A search among crystals of space group C2/m that contain aluminium for a given Young's modulus

Calculations with PET-OMAD-S in UPET 0.3.1 are made one candidate at a time to find which of 11 crystals of space group C2/m that contain aluminium has a Young's modulus of 210.5 GPa, within 10.0 GPa. The table lists the formation energy of the candidates, as obtained in earlier calculations.

```
candidate   formation energy (eV/atom)
Mg2Al5                          0.0310
Li4AlAgSn2                     −0.2567
Sc4AlN5                        −1.8964
Y2Sc2AlN5                      −1.7111
TiTaAl6                        −0.3646
Sr3Hf3Al16                     −0.1648
K4AlAgSn2                      −0.1472
TiNb2Al9                       −0.4146
Na4AlAgSn2                     −0.1291
YScAl2N4                       −1.5275
Al3Sn                           0.1263
```

In earlier results for crystals of space group C2/m that contain aluminium, the Young's modulus is mostly lower when the formation energy is higher. This relation is used to select the next candidate. For Sc4AlN5, the first candidate, the Young's modulus comes out as 375.3 GPa. The value lies above the target, so TiNb2Al9, whose formation energy is higher at −0.4146 eV/atom, is calculated next. It gives 207.1 GPa. The search ends here, since this crystal meets the target within the tolerance.